The task is to find the biaxial strain in the (100) plane that brings the volume per atom of Ga2AsP (P-4m2) to 22.38 Å³, within 0.02 Å³. Calculations with MACE-MPA-0 in MACE answer it. At present the workflow accepts just the settings -0.5, 0, +0.5 and +1 %.

We start at 0 % and get 22.23 Å³.
The last run leaves the value too low. It is known that stretching a crystal usually gives it more volume. Accordingly, the next run takes +0.5 %, giving 22.38 Å³.
That meets the tolerance, and the search for 22.38 Å³ ends here.